Here 14 crystals of space group P3m1 are searched for a mean nearest-neighbour distance of 2.054 Å, within 0.030 Å, with one candidate at a time calculated by vdW-DF-C09 in SIESTA 5.4.2. Listed below is the mean atomic mass of every candidate, which is known in advance.

\begin{tabular}{lr}
\hline
candidate & mean atomic mass (u) \\
\hline
MoSnS4 & 57 \\
CdZnS2 & 60 \\
GaBPN & 31 \\
Ga2InSbAs2 & 88 \\
W2TeS3 & 99 \\
CoCuSnBi & 113 \\
Ge3Te2Se & 92 \\
MoSnSe4 & 88 \\
VMoC & 53 \\
TaVC & 81 \\
ReSnSe2S2 & 88 \\
Zn5CuO6 & 41 \\
MoSnTe4 & 121 \\
CoCuAuSn & 110 \\
\hline
\end{tabular}

For crystals of space group P3m1, earlier results indicate that the mean nearest-neighbour distance is mostly larger where the mean atomic mass is higher. The search uses this as a guide.

To begin with, TaVC is calculated and yields 2.086 Å. With the result above the target, MoSnS4 is chosen for its lower mean atomic mass of 57 u. It gives 2.504 Å. Contrary to the rule of thumb, MoSnS4 moved the result away from the target. The mean atomic mass therefore does not decide everything, and the search continues. Next, because the value is too high, comes GaBPN, whose mean atomic mass of 31 u is lower. Its result is 2.051 Å. The crystal thus meets the target within the tolerance, and the search ended.